## GeBiSbSe4 (single layer): adjusting share of Ge replaced by Sn to reach a wanted film height

For GeBiSbSe4 (single layer), we look for the share of Ge replaced by Sn that brings the film height to 10.46 Å, allowing a tolerance of 0.01 Å. Each run is a calculation with PBEsol in VASP. We should keep in mind that runs can only be made at the following settings: 0, 33.3, 66.7 and 100 %.

A first run at 100 % yields 10.63 Å. With the first run at one end of the range and its value too high, there is only one direction left to search. 33.3 % comes next and yields 10.46 Å. This is within the tolerance, and the search is complete after two runs.